**The elastic constant C44 across crystals that contain rubidium and the search for a match**

Our target is an elastic constant C44 of 10 GPa, within 1 GPa, among 8 crystals that contain rubidium. Candidates are calculated one at a time with PBE in SIESTA 5.4.2. Each candidate's mean nearest-neighbour distance is already available from earlier calculations, and we list these values here.

| candidate | structure | mean nearest-neighbour distance (Å) |
|---|---|---|
| Rb2MoO4 | spinel | 2.115 |
| RbLiS | P6_3/mmc | 2.805 |
| Rb5ICl4 | P4/mmm | 3.381 |
| RbF | rock salt | 2.860 |
| RbAu | CsCl type | 3.598 |
| Rb2MnF6 | Fm-3m | 2.108 |
| Cs3Rb2I3Br2 | I4/mmm | 3.611 |
| RbKH2 | R-3m | 2.922 |

Earlier work on crystals that contain rubidium shows that their mean nearest-neighbour distance and elastic constant C44 mostly move in opposite directions: a larger mean nearest-neighbour distance tends to mean a lower elastic constant C44. This informs our choice.

The first candidate is RbLiS, with an elastic constant C44 of 16 GPa.

This is too high, so we turn to a crystal with a larger mean nearest-neighbour distance: RbAu, whose mean nearest-neighbour distance is 3.598 Å. It gives 10 GPa.

That result lies within the tolerance, which makes this crystal the one sought. The search took two runs in total.